The aim here is to find the biaxial strain in the (0001) plane at which the in-plane stress of WTe2 (P6_3/mmc) equals 0.962 GPa to within 0.200 GPa. The calculations use rev-vdW-DF2 as implemented in VASP. Calculations are available only at -1.5, -0.75, +0.75 and +1.5 %.

At -0.75 %, the starting point, the value is -1.208 GPa. It is known that more stretching needs more tensile stress. Given a result that is too low, the search continued with +1.5 %, which gave 2.169 GPa.

From a linear estimate through the last two points, the target lies at about +0.70 %. The next run therefore uses +0.75 % and gives 1.101 GPa. The value falls within the tolerance, which ends the search after three runs.